Target: a mean nearest-neighbour distance of 2.643 Å, within 0.001 Å, for RhRu5 (C2/m). Setting varied: biaxial strain in the (001) plane. Method: PBEsol in GPAW 26.7.0. No setting other than 0, +0.8, +1.6 and +2.4 % can be run.

The first run, at 0 %, gives 2.637 Å. It is known that stretching a crystal usually moves its atoms apart. The value so far is too low, so the search continues with +0.8 %, which yields 2.643 Å. The value falls within the tolerance, and no further runs are needed.